CaAl2SnO6 (R32): finding the pressure that gives the wanted minimum direct gap

Here we look for a pressure that brings the minimum direct gap of CaAl2SnO6 (R32) to 3.61 eV. The tolerance is 0.01 eV. The runs use PBE0@PBE in GPAW 26.7.0. The geometry of each crystal was relaxed earlier, using r2SCAN. Only a fixed set of settings can be run: 0, 5, 10 and 15 GPa.

The first try is at 15 GPa, and it gives 3.69 eV.

Since the first setting was at the end of the list and gave a value that is too high, the remaining settings all lie on one side. We take 10 GPa. The result is 3.61 eV. That is within the tolerance, so the search stops here.